Pressure as a means to set the density of ZnSe (zinc blende)

At which pressure does the density of ZnSe (zinc blende) reach 5.26 g/cm³, within 0.01 g/cm³? We answer this with Stillinger-Weber calculations in LAMMPS 22 Jul 2025. The accessible settings are restricted to 0, 0.5, 1 and 2 GPa.

The first run, at 1 GPa, gives 5.35 g/cm³.

Because pressure raises the density, a value that is too high points to 0.5 GPa. It gives 5.30 g/cm³.

The linear estimate is about 0.10 GPa. Its nearest available setting, 0 GPa, returns 5.26 g/cm³.

With this result within tolerance, the search for 5.26 g/cm³ ends.

The complete sequence of runs is given in the following table.

| pressure (GPa) | density (g/cm³) |
|---|---|
| 1 | 5.35 |
| 0.5 | 5.30 |
| 0 | 5.26 |